At which pressure does the lattice parameter b of AlGaAg2O4 (C2/m) come to 2.8280 Å, within 0.0040 Å? Calculations with PBEsol in VASP answer this. Only the settings 0, 5, 10, 15 and 20 GPa are available for this search.

At 0 GPa, the first calculation gives 2.8847 Å. The value so far is too high. Since pressure usually shortens the lattice parameters, the search moves to 10 GPa, which gives 2.8462 Å. By a linear estimate from the last two runs, the target lies at about 14.7 GPa. At the nearest setting, 15 GPa, the result is 2.8288 Å. With this result inside the tolerance, the search concludes after three runs.